Screening of crystals that contain carbon with respect to density of states near the Fermi level

Among 11 crystals that contain carbon, the one with a density of states near the Fermi level of 0.12 states/eV per atom, within 0.01 states/eV per atom, was sought. The density of states near the Fermi level was calculated for one candidate at a time at the revPBE level with ABINIT. The atomic positions and cell parameters had been optimized with PBEsol before these calculations were performed.

The candidates are listed below together with their known mean atomic mass.

```
candidate  structure  mean atomic mass (u)
SiC        NiAs type                    20
TaSiC2        P6_3mc                    58
Zr4Al2CN       P-3m1                    56
Ti2W3CN4        P3m1                    72
TiNbCN           R3m                    42
SiC        rock salt                    20
AlC2N           Pmm2                    16
Si2C            P3m1                    23
TiNbAsC          R3m                    57
NbSiC2        P6_3mc                    36
Ta3Nb2C5        R-3m                    79
```

The choice of the next candidate was based on earlier results for crystals that contain carbon, according to which a higher mean atomic mass is mostly accompanied by a higher density of states near the Fermi level.

1. The first candidate was TiNbCN, for which a density of states near the Fermi level of 0.34 states/eV per atom was obtained.
2. A crystal with a lower mean atomic mass was required, since the result was too high. For AlC2N, with 16 u, the calculation yielded 0.09 states/eV per atom.
3. The result lay below the target. Accordingly, a candidate with a higher mean atomic mass was selected, namely Si2C (23 u), which gave 0.20 states/eV per atom.
4. Since the value exceeded the target, SiC (NiAs type), with a lower mean atomic mass of 20 u, was calculated next, yielding 0.12 states/eV per atom.

Since this result lies within the tolerance, the search was concluded with this crystal.